# Screening crystals of three elements by electron mean free path at 300 K

We have 13 crystals of three elements. We want one with an electron mean free path at 300 K of 5.8 nm, give or take 0.4 nm. Each candidate is calculated in turn with PBEsol in the unnamed plane-wave code.

The Fermi velocity of every candidate is known from earlier calculations. Here they are.

```
candidate	structure	mean Fermi velocity (×10⁵ m/s)
Ti2AlCu	P4mm	2.40
SrCdSi	P-6m2	4.33
AgAu2Sn	P4/mmm	10.12
TiIr2W	P4/mmm	4.21
Ta2CuRu	I4/mmm	4.77
AgRhIr2	P3m1	4.59
La2InSi	Amm2	2.29
TiAlW2	P4/mmm	4.09
InCuPd2	P3m1	5.50
TiNbN2	Pmm2	2.89
Sc2AsO	R-3m	4.29
InAuSn	half-Heusler	10.66
ZrTaN2	P-6m2	4.62
```

We know something from earlier results. In crystals of three elements, the electron mean free path at 300 K is mostly longer when the Fermi velocity is higher. The search uses this. We start with Ti2AlCu. The result is 2.9 nm. We are below the target. We pick a crystal with a higher Fermi velocity. That is ZrTaN2, with 4.62 ×10⁵ m/s, and it gives 6.8 nm. Linear estimate from the last two results: Fermi velocity about 4.05 ×10⁵ m/s. Closest remaining candidate TiAlW2 (4.09 ×10⁵ m/s) gives 5.6 nm. With 5.6 nm, TiAlW2 reaches the target of 5.8 nm. The search ends after three runs.